# Effect of pressure on the volume per atom of B2PN (P3m1)

To find the pressure that gives B2PN (P3m1) a volume per atom of 8.622 Å³ (within 0.008 Å³), we ran a series of r2SCAN calculations in GPAW 26.7.0. Only the settings 0, 1.5, 3 and 4.5 GPa can be used here, so any value in between has to be judged from these runs.

A first calculation at 0 GPa returns 8.794 Å³. The current value is too high, and pressure lowers the volume per atom. This points to 3 GPa as the next setting. The run gives 8.679 Å³. A straight line through the last two runs reaches the target at about 4.5 GPa. The nearest available setting is 4.5 GPa, which gives 8.625 Å³. That meets the target within the tolerance, which ends the search after three runs.